**Finding the right biaxial strain in the (001) plane for the band gap of MgZn6CdO8 (Cm)**

For MgZn6CdO8 (Cm), we want a band gap of 0.89 eV (within 0.01 eV) and ask which biaxial strain in the (001) plane gives it. Calculations with LDA in SIESTA 5.4.2 were used to find out. For the crystal structures we relied on a previous relaxation done with PBEsol. Only the settings -0.5, 0, +0.5 and +1 % were possible for the runs.

The first run, at 0 %, gives 0.92 eV.
Since this is too high and we do not yet know which way the value changes, we also ran +1 %, which gives 0.86 eV.
A straight line through the last two runs reaches the target at about +0.50 %. The nearest setting we can use is +0.5 %, and it gives 0.89 eV.
That lies within the tolerance of the target, so no more runs are needed.